The lattice parameter a of BAsO4 (I-4) is to be brought to 4.304 Å, within 0.010 Å, by adjusting the pressure. Each setting is calculated with MS2 using GPAW. Calculations are available only at the following settings: 0, 3, 6 and 9 GPa.

The first run, at 0 GPa, gives 4.498 Å. The next run uses 3 GPa and gives 4.393 Å. This choice follows from the value so far being too high, since pressure usually shortens the lattice parameters. A linear estimate based on the last two runs gives about 5.5 GPa. Taking the nearest available setting, 6 GPa, the result is 4.297 Å. This is within the tolerance, and the search ends after three runs.